The search determines the biaxial strain in the (110) plane at which the strain normal to the plane of Ba2ZrTiO6 (P4/mmm) reaches 1.7 % to within 0.2 %, using PBE calculations in VASP. Values exist only at -3, -1.5, +1.5 and +3 %, with no intermediate settings.

Run one, at +3 %, gives −1.7 %. It is known that a crystal that is stretched in a plane usually gets thinner across it. As the value obtained so far is too low, −1.5 % is chosen next and yields 1.0 %. A linear estimate places the target at about −2.7 %. The run at the nearest setting, −3 %, yields 2.1 %. The target of 1.7 % lies between the results for the adjacent settings −3 % and −1.5 %, neither of which is within the tolerance. The search therefore ends without a match. The nearest result, 2.1 %, belongs to −3 %, and linear interpolation places the target at about −2.5 %.